The search covers 12 crystals of space group R-3, looking for one with a volume per atom of 10.373 Å³, within 0.300 Å³. Each candidate is calculated separately with AM05 in VASP 6.6.1.

The mean atomic masses of all candidates are known from the start:

```json
[
  {"candidate": "La2MnCoO6", "mean atomic mass (u)": 49},
  {"candidate": "Si", "mean atomic mass (u)": 28},
  {"candidate": "CaLa2MnO6", "mean atomic mass (u)": 47},
  {"candidate": "CaSnBi2O6", "mean atomic mass (u)": 67},
  {"candidate": "AlInB2O6", "mean atomic mass (u)": 26},
  {"candidate": "Al2O3", "mean atomic mass (u)": 20},
  {"candidate": "Ga2O3", "mean atomic mass (u)": 37},
  {"candidate": "LiNbO3", "mean atomic mass (u)": 30},
  {"candidate": "Ge", "mean atomic mass (u)": 73},
  {"candidate": "C", "mean atomic mass (u)": 12},
  {"candidate": "Ir3RuO8", "mean atomic mass (u)": 67},
  {"candidate": "Ba2TaBiO6", "mean atomic mass (u)": 76}
]
```

A pattern from earlier results for crystals of space group R-3 helps here: those whose mean atomic mass is higher mostly have a volume per atom that is larger.

1. For La2MnCoO6, the first candidate, the result is 11.319 Å³.
2. Since the result is too high, the search turns to Ga2O3, whose mean atomic mass is lower at 37 u. Its result is 10.213 Å³.

This crystal meets the target, and the search stops here.